Our question is which of 13 crystals of three elements has a minimum direct gap equal to 3.16 eV, within a tolerance of 0.05 eV. We answer it by calculating one candidate at a time, with LDA in SIESTA. Before these calculations were made, the structures were relaxed with rev-vdW-DF2.

For every candidate the mean atomic mass is already known, as listed in the following table.

```
candidate          mean atomic mass (u)
MoSeS (P6_3mc)                       69
B5SbN6 (Cm)                          22
Ga2Ge2O5 (P-3m1)                     41
Mo2SeS3 (P3m1)                       61
W2Te3Se (P3m1)                      138
Mo2TeSe3 (P3m1)                      93
W2TeS3 (P3m1)                        99
GeBi2Te4 (R-3m)                     143
Mg3PbO4 (I4mm)                       43
Mo2Te3Se (P-6m2)                    109
Ge2As2Te5 (P-3m1)                   104
Ge2Sb2Te5 (P-3m1)                   114
Mo4Te7Se (Pm)                       113
```

To choose among the candidates, we can draw on earlier results for crystals of three elements. In these, crystals with a higher mean atomic mass mostly have a smaller minimum direct gap.

We begin with Mo2Te3Se. Its minimum direct gap comes out as 0.52 eV. The result lies below the target. We therefore turn to Ga2Ge2O5, which has a lower mean atomic mass of 41 u, and obtain 0.92 eV. We are below the target, so we look for a lower mean atomic mass. The choice falls on B5SbN6, with 22 u, which gives 3.18 eV. Since the value lies within the tolerance, this is the crystal we set out to find. In total the search required three runs.